The question now is at which biaxial strain in the (001) plane the mean nearest-neighbour distance of Sr2NbAlO6 (P4/mmm) reaches 2.053 Å, to within 0.001 Å. I answer it with LDA calculations in Quantum ESPRESSO 7.5. The runs I have available cover -1.6, -0.8, 0, +0.8 and +1.6 % and nothing in between.

To start, I take 0 % and get 2.057 Å. Since the value is too high and stretching a crystal usually moves its atoms apart, I shift to -1.6 %. The result there is 2.046 Å.

Drawing a straight line through the last two results, I expect the target near -0.58 %. I take the closest available setting, -0.8 %, and get 2.053 Å. This is near enough to 2.053 Å, and the search is finished.